### Share of B replaced by Al and the density of BN (zinc blende): locating a target value

Find the share of B replaced by Al for which the density of BN (zinc blende) equals 3.25 g/cm³, within 0.01 g/cm³. The calculations use MACE-MPA-0 and run in MACE 0.3.16. A calculation is possible at 0, 25, 50, 75 and 100 %, but at no other setting.

Start with 100 %. The calculation returns 3.18 g/cm³. Since the first run sits at the end of the range and gives a value that is too low, only one direction is open. We try 50 %. This gives 3.35 g/cm³. Draw a straight line through the last two results. It meets the target near 79 %. We run at 75 %, the closest setting. The result is 3.25 g/cm³. The target of 3.25 g/cm³ is reached within the tolerance. The search ends after three runs.